The target is a lattice parameter a of 5.7462 Å for YSe (rock salt), with a tolerance of 0.0020 Å, and the setting to be varied is the pressure. The calculations are done with PBE in ABINIT. The calculations are possible at the settings 0, 0.5, 1 and 1.5 GPa and at no others.

As a starting point, a run at 0 GPa yields 5.7702 Å.

So far the value is too high. Since pressure usually shortens the lattice parameters, the next setting should lie on the side that corrects this, and 1 GPa was chosen. It gave 5.7463 Å. This is close enough to the target to end the search, which took two runs in total.